To find out at which share of Si replaced by Al the lattice parameter a of PtSi (Pnma) equals 5.666 Å to within 0.002 Å, a series of SevenNet-l3i5 calculations was run in SevenNet 0.13.0. Only the settings 0, 6.25, 12.5 and 25 % were available for the runs.

The first run, at 25 %, gives 5.629 Å. A value below the target was obtained in the first run, which used a setting at one end of the range. The search is therefore continued on the one remaining side, with 6.25 %. The result is 5.661 Å.

The previous step went the right way without getting far enough, and so the next run at 0 %, further on, gives 5.665 Å. This meets the target of 5.666 Å within the tolerance, which brought the search to an end.

The table below lists all of the runs described above, in the order in which they were carried out.

```
share replaced (%)  a (Å)
25                  5.629
6.25                5.661
0                   5.665
```